Which biaxial strain in the (001) plane sets the c-axis lattice thermal conductivity at 300 K of GaBAs2 (P-4m2) to a given value

For GaBAs2 (P-4m2), I searched for the biaxial strain in the (001) plane that gives a c-axis lattice thermal conductivity at 300 K of 35.0 W/(m K) within 0.3 W/(m K), using PBEsol in GPAW 26.7.0. There are no runs outside -1, 0, +1 and +2 %, so intermediate settings cannot be checked.

At −1 % the result is 41.0 W/(m K). Result of the first run is too high, and it was taken at the outermost setting. The search therefore continues on the only side left, with 0 %, giving 39.5 W/(m K).

Continuing in the same direction to +2 % gives 34.9 W/(m K). That is within the tolerance of the target, so the search stops here after three runs.

Below is the complete record of runs, in chronological order.

| strain (%) | c-axis lattice thermal conductivity at 300 K (W/(m K)) |
|---|---|
| −1 | 41.0 |
| 0 | 39.5 |
| 2 | 34.9 |